Among 10 crystals of space group P4/mmm that contain cobalt, we looked for one with a density of states near the Fermi level of 1.24 states/eV per atom, within 0.04 states/eV per atom. The density of states near the Fermi level was calculated with LDA in SIESTA 5.4.2, candidate by candidate. We did not relax the structures here. That had been done earlier with PBEsol. The mean atomic mass did not need calculating. It was known for all candidates, as follows.

```
candidate  mean atomic mass (u)
SrCoAsO2                  50.69
SrCoCO2                   38.11
AlFe2Co                   49.40
Al4CoNi3                  42.87
Fe6CoGe                   58.33
CoPd3                     94.55
ZnCoPb2S4                 83.37
FeCo6Sb                   66.40
AlCo2Ir                   84.27
Mn2CoNi                   56.88
```

Earlier results for crystals of space group P4/mmm that contain cobalt showed a pattern. Those with a higher mean atomic mass mostly had a higher density of states near the Fermi level. This guided the choice. First came Al4CoNi3. Its density of states near the Fermi level was 0.46 states/eV per atom. The result was below the target. We chose ZnCoPb2S4, whose mean atomic mass was higher at 83.37 u. It gave 0.57 states/eV per atom. The value fell short, so we moved to a higher mean atomic mass. CoPd3, at 94.55 u, gave 1.63 states/eV per atom. A straight line through the last two results put the target at a mean atomic mass of about 90.44 u. Of the crystals left, AlCo2Ir came nearest, with 84.27 u. It gave 1.31 states/eV per atom. The search ended without a match. The results so far and the search rule put the wanted mean atomic mass between 83.37 u and 84.27 u. No untried candidate lay in that range. The closest result was that of AlCo2Ir, at 1.31 states/eV per atom.